At what biaxial strain in the (0001) plane does the longitudinal speed of sound of Al2InN3 (P3m1) come to 7.93 km/s, within 0.03 km/s? To find out, calculations were run with PBEsol in Quantum ESPRESSO 7.5. Calculations are available only at the settings -3, -1.5, 0, +1.5 and +3 %.

The search begins at 0 %, where the result is 7.70 km/s. The first result falls short of the target. To learn which way the value changes, a second run is made at -3 %, and it yields 7.93 km/s. That result is within the tolerance, and the search is complete after two runs.